InP (wurtzite): finding the biaxial strain in the (0001) plane that gives the wanted volume per atom

We calculate the volume per atom of InP (wurtzite) with WC in Quantum ESPRESSO 7.5 at several values of the biaxial strain in the (0001) plane, and stop when it reaches 25.2 Å³ within 0.1 Å³. At present the workflow accepts just the settings -2, -1, 0, +1 and +2 %.

The first result is 24.8 Å³, at −2 %.

The current value is too low, and stretching a crystal usually gives it more volume. The next run therefore uses −1 % and returns 25.2 Å³.

The result matches 25.2 Å³ within the tolerance, and the search stops after two runs.